At which share of P replaced by As does Be2SiGeP4 (I-4) reach a bulk modulus of 94.44 GPa, within 0.60 GPa? This is determined by calculations with MACE-MPA-0+D3(BJ) in MACE. The data set contains runs at 0, 25, 50, 75 and 100 % and at no other settings.

The search starts at 100 %, which gives 87.12 GPa. After the first run, at a boundary setting, the value fell short of the target. The search continues on the one remaining side with 75 %, which yields 92.18 GPa. Continuing in the same direction, the run at 50 % gives 94.75 GPa. That lies within the tolerance, so no further runs are made.